The transverse strain of La2Y2N3F3 (Pm) should come to 0.8 % (tolerance 0.1 %). The strain along [001] under uniaxial stress is varied, and each setting is calculated with SevenNet-0 in SevenNet. Calculations are limited to -1.6, -0.8, +0.8 and +1.6 %.

The first setting tried is +0.8 %, which gives -0.3 %.

So far the value is too low. Known from physics: a crystal that is stretched in one direction usually shrinks across it. Next run uses -0.8 % and gives 0.3 %.

On a linear estimate the target lies at about -2.13 %. The closest setting that can be run is -1.6 %: 0.8 %.

Target reached, and the search ends after three runs.